Adjusting biaxial strain in the (001) plane to reach a target maximum zone-centre phonon frequency without LO shift in HfO2 (P4_2/nmc)

We want the biaxial strain in the (001) plane at which HfO2 (P4_2/nmc) has a maximum zone-centre phonon frequency without LO shift of 647 cm⁻¹, to within 2 cm⁻¹. The runs below use PBEsol in Quantum ESPRESSO. Keep in mind that the calculations are available at 0, +1.5, +3 and +4.5 % and at no other settings.

A first calculation at +1.5 % returns 657 cm⁻¹. The value is above the target. With only one point we cannot tell the direction, so we try +4.5 %, which gives 638 cm⁻¹. Fitting a straight line to the last two runs gives about +3.1 %. The nearest available setting, +3 %, yields 648 cm⁻¹. With 648 cm⁻¹ at +3 %, the value is close enough to 647 cm⁻¹, and the search ends.